Using the unnamed code and PBE, we look for the biaxial strain in the (001) plane at which the calculated electronic permittivity of ZrO2 (P4_2/nmc) equals 5.459, allowing a deviation of 0.004. For this task, the runs have been set up at -3, -1.5, 0, +1.5 and +3 % and at no other settings.

We begin with a run at -3 %, which gives 5.447.

Run one took an extreme setting and fell short. Settings on one side are all that is left. Trying -1.5 % gives 5.458.

This is close enough to 5.459, so the answer is -1.5 %, where we obtain 5.458. The search took two runs.